For Zr2Fe3Ge (P6_3/mmc), we search for the biaxial strain in the (0001) plane that brings the volume per atom to 13.562 Å³ within 0.030 Å³. Each run is an LDA calculation in VASP. The choice is limited to -3.6, -2.4, -1.2 and 0 %. Runs at other settings are not possible.

At 0 %, the first calculation gives 13.770 Å³. The result so far is too high, and stretching a crystal usually gives it more volume. On that basis the search continues with -1.2 %, which returns 13.581 Å³. With this result inside the tolerance, the search is complete. It took two runs in total.